### Which of the films with (11-20) faces had the wanted ionisation energy

The goal was to find, among 10 films with (11-20) faces, a crystal with an ionisation energy of 5.060 eV, give or take 0.060 eV. Candidates were calculated one by one with LAK in VASP. The calculations started from structures that had already been relaxed with PBE. Earlier calculations had already given the band gap of each candidate, as listed below.

```json
[
  {"candidate": "BiSb(11-20)", "crystal structure": "R3m", "film": "4.5 Å", "band gap (eV)": 0.148},
  {"candidate": "Al2GaSb2As(11-20)", "crystal structure": "P3m1", "film": "8.6 Å", "band gap (eV)": 1.210},
  {"candidate": "AlGaInP3(11-20)", "crystal structure": "P3m1", "film": "8.0 Å", "band gap (eV)": 1.958},
  {"candidate": "Al2AsP(11-20)", "crystal structure": "P3m1", "film": "11.9 Å", "band gap (eV)": 2.212},
  {"candidate": "GaIn4Sb3As2(11-20)", "crystal structure": "R3m", "film": "9.0 Å", "band gap (eV)": 0.984},
  {"candidate": "GaInSb2(11-20)", "crystal structure": "P3m1", "film": "9.1 Å", "band gap (eV)": 1.177},
  {"candidate": "GaInSbAs(11-20)", "crystal structure": "R3m", "film": "8.8 Å", "band gap (eV)": 1.173},
  {"candidate": "K4ZnP2(11-20)", "crystal structure": "R-3m", "film": "5.7 Å", "band gap (eV)": 0.660},
  {"candidate": "Al2GaSb3(11-20)", "crystal structure": "P3m1", "film": "8.8 Å", "band gap (eV)": 1.081},
  {"candidate": "Ga3SbAs2(11-20)", "crystal structure": "P3m1", "film": "8.4 Å", "band gap (eV)": 1.241}
]
```

Among films with (11-20) faces, a larger band gap had mostly gone together with a higher ionisation energy in earlier results. The search made use of this.

GaInSbAs(11-20) was calculated first. Its ionisation energy came to 4.969 eV.

That was too low, so the next candidate had a larger band gap: Al2GaSb2As(11-20), with 1.210 eV. It gave 5.077 eV.

The match was close enough to 5.060 eV, and the search among the crystals ended with this one.